## Adjustment of pressure to reach a target density of states near the Fermi level in Rh (fcc)

The aim is to determine at which pressure the density of states near the Fermi level of Rh (fcc) reaches 1.24 states/eV per atom, within 0.01 states/eV per atom. This is addressed with calculations at the LDA level in SIESTA. Structural relaxation had been performed separately, with PBEsol, before the values reported here were computed. Calculations are available only at 0, 5, 10, 15 and 20 GPa.

At 0 GPa, the starting point, the calculation gives 1.28 states/eV per atom. A value that is too high at the very edge of the range leaves only one direction open. Accordingly, 10 GPa is tried next, with a result of 1.21 states/eV per atom.

The last two results, joined by a straight line, point to about 5.7 GPa. The nearest available setting is used, at 5 GPa, and gives 1.24 states/eV per atom. The run at 5 GPa, giving 1.24 states/eV per atom, satisfies the target. The search is complete after three runs.